## Matching a wanted effective electron mass within crystals that contain aluminium

Target: an effective electron mass of 0.25 mₑ within 0.01 mₑ, among 11 crystals that contain aluminium. Each candidate is calculated in turn with PBEsol in GPAW.

Earlier calculations give the following values of minimum direct gap for the candidates:

```
candidate           minimum direct gap (eV)
Al4SiO8 (C2/m)                          4.5
AlBSbAs (R3m)                           1.2
AlGa3Ag4Te8 (C2)                        0.4
Na5AlSe2S2 (P2_1)                       2.4
Al3PN2 (Cmc2_1)                         2.5
Al2InAsP2 (P3m1)                        1.6
Al2GaSb3 (I-4m2)                        0.7
AlGaTeS2 (Imm2)                         2.0
BaHfAl2O6 (P4/mmm)                      2.5
Al5GaSb3As3 (Pm)                        0.5
Al2InAs2P (I-4m2)                       1.2
```

Earlier results for crystals that contain aluminium show that a larger minimum direct gap mostly goes with a larger effective electron mass. This guides the choice among the candidates. Starting with Al2InAs2P gives 0.11 mₑ. To bring the value up, Na5AlSe2S2 with a larger minimum direct gap (2.4 eV) is calculated next: 0.25 mₑ. With the result inside the tolerance of the target, this crystal is the one sought. The search took two runs.